This entry seeks the biaxial strain in the (0001) plane at which InSe (R3m) has a band gap of 1.420 eV. A deviation of 0.030 eV is accepted. The runs use HSEsol in VASP 6.6.1. Relaxation of the structures was done separately, with r2SCAN+D3(BJ). Runs are available only at the following settings: -3, -2, -1 and 0 %.

The search starts at 0 %. The value there is 1.021 eV. The first setting tried was the outermost one available. The value it produced was too low. Only one direction is left open. The next run uses -1 % and returns 1.232 eV.

A straight line through the two latest points reaches the target at roughly -1.9 %. The setting -2 % comes closest. The run there gives 1.439 eV. The tolerance is met. The search is complete after three runs.

The following table records each run described above, from first to last.

```
strain (%)	band gap (eV)
0	1.021
-1	1.232
-2	1.439
```